Which biaxial strain in the (010) plane gives MgCd3Se2S2 (Amm2) a mean nearest-neighbour distance of 2.548 Å, within 0.002 Å? We address this with SevenNet-0 calculations in SevenNet 0.13.0. Calculations are available only at -2.4, -1.2, 0, +1.2 and +2.4 %.

We start at 0 %. This gives 2.563 Å. The result to date is too high. The next step follows from the fact that stretching a crystal usually moves its atoms apart. Setting -1.2 % gives 2.555 Å. We draw a straight line through the last two results. It reaches the target at about -2.3 %. At -2.4 %, the nearest option, we obtain 2.547 Å. The target, 2.548 Å, is thus met within the tolerance. In total the search took three runs.